MnFeNi2 (Imm2): setting the volume per atom by way of the biaxial strain in the (001) plane

The question here is at which biaxial strain in the (001) plane the volume per atom of MnFeNi2 (Imm2) reaches 10.71 Å³, within 0.01 Å³, and we answer it with PBEsol calculations in VASP. Keep in mind, though, that runs are possible at 0, +0.5, +1 and +1.5 % and nowhere in between.

Beginning at 0 %, the result is 10.63 Å³. What we have so far is too low. Physics helps here: stretching a crystal usually gives it more volume. Following that, the next setting is +0.5 %, and it gives 10.68 Å³. A straight line through the last two runs reaches the target at about +0.80 %. The nearest setting we can use is +1 %, and it gives 10.73 Å³. So +0.5 % and +1 % sit next to each other in the list of settings, and the target, 10.71 Å³, falls between their results, yet neither is close enough. The best we can do is +1 %, which gives 10.73 Å³. Drawing a straight line between the two results, the target would be reached at about +0.80 %.